At which biaxial strain in the (001) plane does the mean nearest-neighbour distance of Ti2N (I4_1/amd) equal 2.049 Å, within 0.001 Å? PET-MAD-S 1.6 calculations in UPET 0.3.1 are used to answer this. Runs are available at -1.6, -0.8, 0, +0.8 and +1.6 % and at no intermediate or further settings.

At +0.8 %, the first calculation gives 2.029 Å. The value is below the target, and the direction of change is not yet known, so a second run is done at −0.8 %, giving 2.042 Å. The straight line through the two most recent results crosses the target at about −1.66 %. At −1.6 %, the nearest setting available, the result is 2.049 Å. The result is within the tolerance, which ends the search. In total, three runs were needed.